Among 10 crystals that contain phosphorus, which one has a band gap of 4.56 eV (within 0.10 eV)? We compute candidates singly with RPBE in GPAW. The structures come from a prior relaxation with PBE. Each candidate comes with a known mean atomic mass, listed below.

| candidate | mean atomic mass (u) |
|---|---|
| GaIn5Sb4P2 (Cm) | 99.40 |
| Zn3InAs2P (P-6m2) | 70.25 |
| Li3PSeS3 (Ama2) | 28.37 |
| GaInP2 (R3m) | 61.62 |
| AlBiAsP (Pmm2) | 85.46 |
| P2TeO8 (Pnnm) | 28.87 |
| AlSbAsP (Pmm2) | 63.66 |
| Al2Ga2AsP3 (Cm) | 45.16 |
| AlGaIn4As3P3 (Cm) | 72.81 |
| GaPO4 (P3_121) | 27.45 |

For crystals that contain phosphorus, earlier results link a higher mean atomic mass mostly to a smaller band gap. We pick candidates with this in mind.

We start with Al2Ga2AsP3, which gives 1.35 eV. The result falls short of the target. Next comes GaPO4, whose mean atomic mass is lower at 27.45 u, and it yields 4.59 eV. With this the target 4.56 eV is reached, and this crystal is our answer. The search uses two runs.